Among 8 crystals of space group P3m1 that contain selenium, a crystal with a band gap of 0.558 eV, within 0.060 eV, is sought. The candidates are calculated individually with PW91 in FLEUR. The structures used here are those obtained from an earlier relaxation with PBEsol.

The candidates and their mean atomic mass, which is already known, are given below.

```json
[
  {"candidate": "Zn2SeS", "mean atomic mass (u)": 60.4},
  {"candidate": "ZnPbTeSe", "mean atomic mass (u)": 119.8},
  {"candidate": "Cd4Hg2Te3Se3", "mean atomic mass (u)": 122.5},
  {"candidate": "Mg2SeS", "mean atomic mass (u)": 39.9},
  {"candidate": "CdHgTeSe", "mean atomic mass (u)": 129.9},
  {"candidate": "ZnCdSeS", "mean atomic mass (u)": 72.2},
  {"candidate": "Pb2TeSe", "mean atomic mass (u)": 155.2},
  {"candidate": "Hg2TeSe", "mean atomic mass (u)": 151.9}
]
```

Previous calculations on crystals of space group P3m1 that contain selenium show that a smaller band gap is mostly found together with a higher mean atomic mass. The next candidate is chosen with this in mind.

Calculation begins with CdHgTeSe, which gives 0.000 eV. The value lies below the target. Moving to a lower mean atomic mass, the next choice is ZnPbTeSe (mean atomic mass: 119.8 u), with the result 0.553 eV. This is the crystal that was sought, and the search ends here.